At which thickness of a film with (010) faces does HfMoO5 (Cm) reach an electron affinity of 4.3 eV, within 0.1 eV? We settle this with PBEsol calculations done in Quantum ESPRESSO 7.5. The available settings are 3.8, 5.7, 7.7 and 9.6 Å, and any answer must come from this list.

Our first calculation was done at 5.7 Å. It gives 4.6 eV.

That is too high, and one run does not tell us which way to go, so we made a second run at 3.8 Å. It gives 4.3 eV. This result is inside the tolerance, so the search is complete.